The task: find the pressure that gives Na2MgC2O6 (R-3) a mean nearest-neighbour distance of 1.5333 Å, within 0.0020 Å. We calculate with r2SCAN in the unnamed plane-wave code. Only a fixed set of settings is available: 0, 2.5, 5 and 7.5 GPa.

We begin with 2.5 GPa. This gives 1.5380 Å. Here pressure usually brings the atoms closer together. Our result is too high, so 5 GPa is the sensible next step. It yields 1.5305 Å. No setting meets the target of 1.5333 Å. The settings 2.5 GPa and 5 GPa are neighbours, and the target lies between their results. Neither result falls within the tolerance. The closest is 5 GPa, with 1.5305 Å. A straight line between the two results reaches 1.5333 Å at about 4.1 GPa.